## Setting the minimum direct gap of BN (P6_3/mmc) by varying the biaxial strain in the (0001) plane

We determine the biaxial strain in the (0001) plane at which BN (P6_3/mmc) has a minimum direct gap of 3.259 eV. The tolerance is 0.020 eV. Calculations use GFN1-xTB as implemented in tblite 0.8.0. Calculations are available only at -2, -1, 0, +1 and +2 %.

The initial setting is 0 %. It yields 3.349 eV. The first value is too high. To learn which way to move, we run at +2 %. This gives 3.166 eV.

The last two runs define a straight line. This line meets the target at about +1.0 %. We use +1 %, the nearest available setting, and obtain 3.259 eV. This is within the tolerance, so no further run is needed.